## Picking one of the crystals of space group P2_1/c by its volume per atom

The target was a volume per atom of 14.37 Å³, within 0.20 Å³, and the candidates were 13 crystals of space group P2_1/c. I calculated them one at a time with SevenNet-l3i5 in SevenNet 0.13.0. Here is the mean atomic mass for each candidate, which was known beforehand.

```
candidate  mean atomic mass (u)
Ca2TaBiO6                  56.6
IrP2                       84.7
LaTaO4                     64.0
FeAsSe                     69.9
Na2CuF4                    26.5
SrVN2                      41.6
LuScAl2O6                  37.0
Ca3WO6                     40.0
ZrO2                       41.1
SnSe2O6                    41.4
HfTiO4                     48.4
TiSiO4                     23.3
Ag2Te                     114.4
```

For crystals of space group P2_1/c, a higher mean atomic mass had mostly gone with a larger volume per atom in earlier results. I chose candidates with that in mind.

1. I started with Ca3WO6, which gave 13.36 Å³.
2. Too low, so I moved to a higher mean atomic mass and tried HfTiO4, whose mean atomic mass is 48.4 u. The result was 11.68 Å³.
3. The step to HfTiO4 led away from the target, against expectation, so the mean atomic mass did not tell the whole story. The search continued. Since the value was too low, I went for FeAsSe, with a higher mean atomic mass of 69.9 u. It came out at 15.98 Å³.
4. A linear estimate from the previous two results put the target at a mean atomic mass near 61.8 u. Next was LaTaO4, whose mean atomic mass of 64.0 u was the closest left, and it came out at 14.49 Å³.

Since that was close enough to 14.37 Å³, this crystal was the one sought.